### A crystal with a given mean nearest-neighbour distance among crystals that contain zinc

The task is to find, among 10 crystals that contain zinc, a crystal whose mean nearest-neighbour distance is 2.0100 Å within 0.0200 Å. Each candidate is calculated in turn with CHGNet 0.3.0, using the chgnet package.

Each candidate comes with its mean atomic mass, which is already known:

| candidate | structure | mean atomic mass (u) |
|---|---|---|
| MgZn4CdO6 | P3m1 | 41.2 |
| ZnCr2S4 | spinel | 42.5 |
| Zn2CdSeS2 | I-4m2 | 64.4 |
| ZnAl2O4 | spinel | 26.2 |
| ZnGeSn2N4 | I-4 | 53.9 |
| Mn4ZnO8 | C2/m | 31.8 |
| LiZnAs | half-Heusler | 49.1 |
| ZnIn | WC type | 90.1 |
| ZnCuAgSnS4 | I-4 | 60.5 |
| ZnRh2O4 | spinel | 47.9 |

Earlier results for crystals that contain zinc show that those with a higher mean atomic mass mostly have a larger mean nearest-neighbour distance. This guides the choice of the next candidate.

First comes ZnCr2S4, whose mean nearest-neighbour distance is 2.3683 Å. This is too high, so the next candidate has a lower mean atomic mass: ZnAl2O4, at 26.2 u. It gives 1.9386 Å. Linear estimate for the mean atomic mass: about 28.9 u. The nearest remaining candidate, Mn4ZnO8 at 31.8 u, gives 1.9880 Å. A straight line through the last two points reaches the target at a mean atomic mass near 34.3 u. Closest among the rest is MgZn4CdO6, with 41.2 u, giving 2.0091 Å. This is the crystal sought. It was found after four runs.